Goal: a mean nearest-neighbour distance of 2.384 Å for ZnCu2GeSe4 (I-42m), within 0.003 Å, by tuning the pressure. Calculations: PET-MAD-S 1.6 in UPET. Runs are possible at 0, 2, 4 and 6 GPa and at no other setting.

Starting at 0 GPa, I get 2.409 Å. Result is too high. From physics, pressure usually brings the atoms closer together. Next I ran 2 GPa, and it gave 2.385 Å. Good enough: the result is within tolerance, and I made two runs in total.